The aim was to find the biaxial strain in the (0001) plane that brings the density of GaN (wurtzite) to 6.012 g/cm³, within 0.020 g/cm³. I calculated it with PBE in the unnamed plane-wave code. Only the settings -2, -1, 0, +1 and +2 % are open to calculation here.

My first run was at 0 %, and the result is 5.912 g/cm³. So far the value is too low. Since stretching a crystal usually lowers its density, I moved to -2 %, which gives 6.101 g/cm³. Taking the last two runs and joining them by a straight line gives about -1.1 % for the target. Running -1 %, the closest available, gives 6.005 g/cm³. That result lies close enough to the target of 6.012 g/cm³, and the search stops after three runs.